**Selection by volume per atom among crystals of space group P4/nmm**

From a set of 14 crystals of space group P4/nmm, a crystal with a volume per atom of 16.0 Å³, within 0.4 Å³, is to be found by successive rev-vdW-DF2 calculations with VASP 6.6.1. For every candidate, the mean atomic mass is already available and is listed below.

| candidate | mean atomic mass (u) |
|---|---|
| CdGeO2 | 54.26 |
| GeSnF4 | 44.56 |
| FeS | 43.95 |
| NbCrN | 52.97 |
| InCu | 89.18 |
| CuPbO2 | 75.69 |
| ZnCuO2 | 40.23 |
| Sn2PbO3 | 82.10 |
| BiBrO | 101.63 |
| MgSn2O3 | 51.62 |
| BiClO | 86.81 |
| NiSe | 68.83 |
| BiIO | 117.29 |
| MgCuO2 | 29.96 |

In previous results for crystals of space group P4/nmm, the mean atomic mass and the volume per atom tend to rise together, so a higher mean atomic mass is taken to indicate a larger volume per atom when candidates are selected.

1. Calculation of the first candidate, InCu, gives 18.4 Å³.
2. A lower mean atomic mass is sought next because the value is too high, and CuPbO2, with a mean atomic mass of 75.69 u, gives 15.9 Å³.

This crystal is therefore the one sought, and the search was ended after two runs.